Looking for the pressure that puts the density of CaHfAl2O6 (R32) at 6.380 g/cm³ to within 0.020 g/cm³, using PBE calculations in Quantum ESPRESSO. The available settings are limited to 0, 2.5, 5, 7.5 and 10 GPa, and the answer must be sought among these.

At 7.5 GPa the first run comes out at 6.294 g/cm³. With the value too low and knowing that pressure raises the density, we step over to 10 GPa. That run gives 6.367 g/cm³. That is within the tolerance, so the search stops here after two runs.